### Finding the pressure that gives LaAlO3 (cubic perovskite) a chosen lattice parameter a

Using WC in GPAW 26.7.0, we search for the pressure at which the lattice parameter a of LaAlO3 (cubic perovskite) comes to 3.7159 Å, allowing a deviation of 0.0030 Å. We can run the calculation only at 0, 3, 6, 9 and 12 GPa.

The search opens with a run at 0 GPa. It yields 3.7811 Å. The value so far is too high. Since pressure usually shortens the lattice parameters, the next run moves to 6 GPa, which gives 3.7472 Å. A straight line through the two latest runs meets the target near 11.5 GPa. The closest setting on offer is 12 GPa. It returns 3.7170 Å. With this value inside the tolerance, the search stops. It takes three runs in all.

The following table lists every run described above, in the order in which it was made.

| pressure (GPa) | a (Å) |
|---|---|
| 0 | 3.7811 |
| 6 | 3.7472 |
| 12 | 3.7170 |